Share of Hf replaced by Zr and the bulk modulus of HfC (rock salt): locating a target value

We want the bulk modulus of HfC (rock salt) to be 223.7 GPa, within 0.9 GPa. The question is which share of Hf replaced by Zr gives this. Calculations with SevenNet-l3i5 in SevenNet 0.13.0 answer it. Only the following settings can be computed: 0, 25, 50, 75 and 100 %.

The first setting is 0 %. The value there is 241.7 GPa. Step 2. The value from the first run is too high. That run used an end setting, so all remaining settings lie on one side of it. We take 50 % next. The result is 232.7 GPa.

The last two runs define a straight line. On it, the target lies at roughly 100 %. The closest setting we can use is 100 %, which gives 223.8 GPa. The target of 223.7 GPa is reached within the tolerance. The search ends after three runs.